**Search for a given effective electron mass among crystals that contain potassium**

For 10 crystals that contain potassium, the effective electron mass is calculated successively with PBEsol in VASP until one is found with a value of 0.467 mₑ, within 0.009 mₑ.

Previous calculations have established the band gap of each candidate, and these values are summarized in the table.

```
candidate          band gap (eV)
KHf2BiO6 (Amm2)             3.52
CsKAgBiI6 (F-43m)           0.61
K5LiSe3 (P-62m)             1.41
KAg3Cl4 (Pm-3m)             0.93
Rb3KF4 (Pm-3m)              5.62
K4HgAs2 (R-3m)              0.74
K5Br2Cl3 (R-3m)             4.51
KAlSe2 (C2/c)               2.65
K3SbO4 (I-43m)              2.68
K4Cl3F (Pm-3m)              4.85
```

Prior results for crystals that contain potassium suggest that the effective electron mass is mostly larger where the band gap is larger, and the search makes use of this relation.

Starting with K5Br2Cl3, the calculated effective electron mass amounts to 0.407 mₑ. As the result is too low, K4Cl3F is chosen next, its band gap of 4.85 eV being larger. It produces 0.469 mₑ. With this value the search is complete, as this crystal meets the requirement.